Screening crystals of the NiAs type for a target bulk modulus

We are looking for a crystal among 14 crystals of the NiAs type whose bulk modulus is 139 GPa, to within 10 GPa. Each candidate is calculated with r2SCAN in VASP 6.6.1, one after the other.

Earlier calculations already give the mean nearest-neighbour distance for every candidate. These values are collected here.

| candidate | mean nearest-neighbour distance (Å) |
|---|---|
| AlN | 2.0327 |
| NbSe | 2.6411 |
| NbP | 2.5466 |
| TaC | 2.2760 |
| BeSe | 2.4576 |
| PbS | 2.9954 |
| TaN | 2.2346 |
| InAs | 2.8586 |
| PdGe | 2.5656 |
| AlSb | 2.8633 |
| GaAs | 2.6747 |
| PdSi | 2.5030 |
| PtSb | 2.7724 |
| AlAs | 2.6243 |

For crystals of the NiAs type, previous results suggest that the mean nearest-neighbour distance and the bulk modulus tend to move in opposite directions: a larger mean nearest-neighbour distance mostly means a lower bulk modulus. The search makes use of this.

For the first candidate, TaC, the result is 309 GPa. Since the value is too high, we picked GaAs, which has a larger mean nearest-neighbour distance of 2.6747 Å. The result is 80 GPa. Drawing a straight line through the last two results, we expect the target at a mean nearest-neighbour distance of roughly 2.5720 Å. PdGe, with 2.5656 Å, is the nearest remaining candidate and gives 137 GPa. The result lies close enough to 139 GPa, which makes this crystal the one we wanted. The search ended after three runs.